Target: a band gap of 3.5 eV, within 0.1 eV. Candidates: 8 crystals of space group P1 that contain nitrogen. Method: PBE in VASP, one calculation per candidate.

From previous calculations, the volume per atom of every candidate is known. The table lists them.

```
candidate	volume per atom (Å³)
ScAl3N4	11.46
H11NO4	9.94
Ga2In3B3N8	11.46
ScAl3N3	13.02
Zn2Ga3Si3N8	11.17
Ga8In4N11	13.67
Al7C6N7	11.44
Si3N	14.41
```

The choice is guided by a trend seen earlier for crystals of space group P1 that contain nitrogen: those with a larger volume per atom tend to have a smaller band gap.

1. Candidate one is Si3N, and it gives 0.0 eV.
2. Below target. Next is ScAl3N4, chosen for its smaller volume per atom (11.46 Å³), and it gives 3.5 eV.

This crystal meets the target, so the search is done.